### Search over biaxial strain in the (0001) plane for a target band gap of MoSe2 (R3m)

I wanted to know at which biaxial strain in the (0001) plane the band gap of MoSe2 (R3m) reaches 0.763 eV, within 0.004 eV. I answered this with calculations using PBE+D3(BJ) in GPAW. Only the settings -1, 0, +1 and +2 % are open to calculation here.

At 0 %, the first run gives 0.728 eV. That is too low, and one run does not show which way to go, so I made a second run at +1 %. It gives 0.700 eV.

The linear estimate from the last two runs is about -1.2 %. I used -1 %, the nearest setting available, and it gives 0.763 eV. This is within the tolerance, so I ended the search here.